What strain along [001] under uniaxial stress puts the density of NaCoO2 (Pmmn) at 4.605 g/cm³? Within 0.004 g/cm³ is good enough. We try settings one by one with MACE-MPA-0+D3(BJ) in MACE 0.3.16. Runs are possible at -1, 0, +1 and +2 %. That's the full list.

Start with 0 %. It comes out at 4.578 g/cm³.

Right now we are too low. Here is the physics: stretching a crystal usually lowers its density. That points to −1 %. The result is 4.607 g/cm³. That is within the tolerance. We stop here.